Among 9 crystals that contain titanium, a crystal is sought with a maximum zone-centre phonon frequency without LO shift of 363 cm⁻¹, within a tolerance of 6 cm⁻¹. The maximum zone-centre phonon frequency without LO shift of each candidate is calculated in turn with rev-vdW-DF2, using CP2K.

The candidates, together with their volumes per atom from earlier calculations, are listed below.

| candidate | structure | volume per atom (Å³) |
|---|---|---|
| TiSn | P6_3/mmc | 27.350 |
| Ti2PtMo | Heusler | 15.319 |
| TiNiSn | half-Heusler | 17.610 |
| TiTaSiGe | Pmmm | 15.919 |
| TiPtSe2S2 | P2/m | 20.750 |
| TiW | P2_1/m | 16.031 |
| TiS2 | CdI2 type | 18.820 |
| TiNbCN | P4/mmm | 10.464 |
| TiNbW2Si4 | Pmm2 | 15.114 |

For crystals that contain titanium, earlier results suggest that a larger volume per atom usually accompanies a lower maximum zone-centre phonon frequency without LO shift, and the candidates are chosen with this in mind.

TiSn is calculated first and gives 257 cm⁻¹.

The result lies below the target. A candidate with a smaller volume per atom is therefore selected, namely TiPtSe2S2, at 20.750 Å³, and its calculation yields 318 cm⁻¹.

The last two results, joined by a straight line, point to a volume per atom of about 15.881 Å³. This is best matched among the remaining candidates by TiTaSiGe (15.919 Å³), for which the value is 360 cm⁻¹.

The result matches the target of 363 cm⁻¹, so this crystal is the one sought.